**Target effective electron mass among crystals of three elements**

Among 12 crystals of three elements, the workflow seeks one with an effective electron mass within 0.020 mₑ of 0.106 mₑ, calculating the effective electron mass with r2SCAN in VASP for one candidate at a time. The table lists the minimum direct gap for each candidate, taken from earlier calculations.

```
candidate  structure  minimum direct gap (eV)
AlB4N5           R3m                    4.671
Cd5HgTe6          Cm                    0.828
ZnCd4Te5         R3m                    1.136
CaAs2O6        P-31m                    4.718
Hf3Si3N8        Imm2                    2.545
Zn5Te4Se         I-4                    1.754
Si3SnO8         C2/m                    4.286
ScTaO4        I4_1/a                    4.582
CdSnTe2          R3m                    1.324
Mg5Zn2S7        Immm                    1.735
Al5In3P8        P3m1                    1.796
ScInN2      I4_1/amd                    2.147
```

Earlier results for crystals of three elements indicate that those with a larger minimum direct gap mostly have a larger effective electron mass, and the search uses this.

The first candidate is AlB4N5, with an effective electron mass of 0.484 mₑ. This is too high, so the next candidate has a smaller minimum direct gap: Si3SnO8, with 4.286 eV. It gives 0.392 mₑ. Since the value is too high, the next candidate is Hf3Si3N8, whose minimum direct gap is smaller (2.545 eV). Result: 0.534 mₑ. The result for Hf3Si3N8 moved away from the target, against the rule of thumb, so minimum direct gap is not all that counts. The search continues. To lower the result, Cd5HgTe6 is tried, with a smaller minimum direct gap of 0.828 eV. It gives 0.069 mₑ. The last two results give a linear estimate of about 0.965 eV for the minimum direct gap, so ZnCd4Te5, at 1.136 eV, is next. It gives 0.096 mₑ. This crystal is the match, found after five runs.